For HfTi3Se8 (C2/m), we look for the biaxial strain in the (001) plane that brings the mean nearest-neighbour distance to 2.5042 Å, within 0.0006 Å. Each setting is calculated with PBEsol, using VASP 6.6.1. Possible runs are restricted to the settings -0.75, 0, +0.75 and +1.5 %.

Run 1 is at 0 %. It gives 2.5084 Å. The value so far is too high. Since stretching a crystal usually moves its atoms apart, the next setting should lie on the side that corrects this, so the next run uses -0.75 %. It gives 2.5041 Å. With this, the target 2.5042 Å is met within the tolerance. The search is complete.